Sought is a crystal among 8 crystals of space group R-3m whose effective electron mass lies within 0.01 mₑ of 0.53 mₑ. Calculations use TASK in GPAW, one candidate after another. All structures come from an earlier relaxation with r2SCAN, a different method. From earlier calculations, the candidates have the minimum direct gaps shown in the table.

```
candidate  minimum direct gap (eV)
MgGeN2                         4.4
MgGeO2                         2.6
CsBiTe2                        2.2
CsLaS2                         4.1
HfZnN2                         3.5
TlBiSe2                        1.0
NaBiSe2                        2.3
MgHgO2                         3.4
```

Earlier results for crystals of space group R-3m show that those with a larger minimum direct gap mostly have a larger effective electron mass. This guides the choice of the next candidate.

Starting with NaBiSe2, the result is 0.25 mₑ. To bring the value up, CsLaS2 is taken next, since its minimum direct gap is larger (4.1 eV). The result is 0.73 mₑ. A straight line through the last two results puts the target at a minimum direct gap of about 3.3 eV. Of the crystals left, MgHgO2 comes nearest (3.4 eV) and gives 0.56 mₑ. To bring the value down, MgGeO2 is taken next, since its minimum direct gap is smaller (2.6 eV). The result is 0.53 mₑ. Since this result meets the target within the tolerance, this crystal is the answer.